I ask at which pressure the lattice parameter c of Ta5NbN6 (R3) reaches 18.245 Å, within 0.004 Å, and answer this with PBE calculations in SIESTA. I could only run calculations at 0, 3, 6, 9 and 12 GPa, so the answer is restricted to these settings.

I start at 0 GPa and obtain 18.299 Å. At this point my result was too high. It is known that pressure usually shortens the lattice parameters, so the next setting I chose was 3 GPa, and it yielded 18.272 Å.

A linear estimate from the last two points gives about 6.0 GPa. I therefore run at 6 GPa, the nearest available setting, and get 18.252 Å. Since the previous step went the right way but not far enough, the next run is at 9 GPa. The result is 18.234 Å. No setting met the target. The target of 18.245 Å lies between the results for 6 GPa and 9 GPa, which are neighbouring settings, but neither result is within the tolerance. The closest is 6 GPa, with 18.252 Å. A linear interpolation between the two suggests the target would be reached at about 7.2 GPa.